# On the pressure needed for a given density in BN (P-6m2)

The question here is the pressure at which BN (P-6m2) attains a density of 2.48 g/cm³, within 0.02 g/cm³, and it is answered by calculations with vdW-DF-cx in VASP. Runs could be performed at 0, 2, 4 and 8 GPa and at no other settings.

At 8 GPa, the first run yields 2.67 g/cm³. The value so far was too high. Since pressure raises the density, the next run moved to 2 GPa, which gave 2.47 g/cm³. The target is reached at 2 GPa, which gives 2.47 g/cm³. Interpolating between the runs places the exact value of 2.48 g/cm³ at about 2.30 GPa.